Which of 13 crystals of space group C2/m has a degree of spin polarisation near the Fermi level of 16 %, within 3 %? We calculated the degree of spin polarisation near the Fermi level for one candidate at a time with r2SCAN in the unnamed plane-wave code. The geometries used here come from an earlier relaxation with PBE.

Known values of the mean atomic mass for the candidates are as follows.

\begin{tabular}{lr}
\hline
candidate & mean atomic mass (u) \\
\hline
FeCo & 57 \\
Sr2HfRuO6 & 55 \\
Nb4VN5 & 49 \\
MnNiPd2O4 & 49 \\
CoNi2Pd & 71 \\
FeNiPd2O4 & 49 \\
NiPt & 127 \\
Nb3Cr2N5 & 45 \\
CoCu & 61 \\
FeNi & 57 \\
Cr3Te4 & 95 \\
Fe2Co5 & 58 \\
Ni3Pt & 93 \\
\hline
\end{tabular}

For crystals of space group C2/m, earlier results show that a higher mean atomic mass mostly goes with a higher degree of spin polarisation near the Fermi level. The choice of candidate follows this.

The search starts with FeNi, giving 65 %. That is too high, so next is a crystal with a lower mean atomic mass: Nb3Cr2N5, at 45 u. It gives 14 %. This crystal matches the target of 16 %, and the search stops.